Using PET-MAD-S 1.6 in UPET, we look for the strain along [1-100] under uniaxial stress at which the volume per atom of CsRbSn2Pb2O7 (P3) equals 22.18 Å³ to within 0.01 Å³. Keep in mind that calculations are available only at 0, +1, +2 and +3 %, so the answer has to be one of these settings.

At 0 %, the first calculation yields 22.09 Å³. So far the result is too low. Recall that stretching a crystal usually gives it more volume. Following that, we try +1 % next and obtain 22.14 Å³. A straight line through the last two runs reaches the target at about +1.8 %. The nearest available setting is +2 %, which gives 22.19 Å³. The target is met within the tolerance, and the search is complete.